**Screening of crystals that contain vanadium for a target minimum direct gap**

The search covers 9 crystals that contain vanadium, with the aim of finding a minimum direct gap of 3.3 eV (tolerance 0.1 eV). Candidates were calculated one after another with r2SCAN in GPAW 26.7.0. The table below lists the mean nearest-neighbour distance of each candidate as known from earlier calculations.

| candidate | mean nearest-neighbour distance (Å) |
|---|---|
| VIn2PO8 (Amm2) | 1.7021 |
| Sr2VInO6 (Fm-3m) | 2.0865 |
| VAg3Se4 (I-43m) | 2.5202 |
| BiVO4 (I4_1/a) | 1.8427 |
| Na3VSe4 (I-43m) | 2.5581 |
| VBO4 (I-4) | 1.5020 |
| V2MoO8 (Cmm2) | 1.7174 |
| VCoSi (half-Heusler) | 2.3362 |
| SrV2O6 (Fm-3m) | 1.9586 |

Within crystals that contain vanadium, earlier results link a larger mean nearest-neighbour distance to a smaller minimum direct gap in most cases. The candidates were chosen on this basis.

1. The search starts with VCoSi, which gives 1.4 eV.
2. Since the value falls short of the target, V2MoO8 was taken next because of its smaller mean nearest-neighbour distance of 1.7174 Å. The result is 1.6 eV.
3. To raise the result, a candidate with a smaller mean nearest-neighbour distance was selected: VBO4, with 1.5020 Å. It gives 3.3 eV.

This crystal meets the criterion, and the search stops here.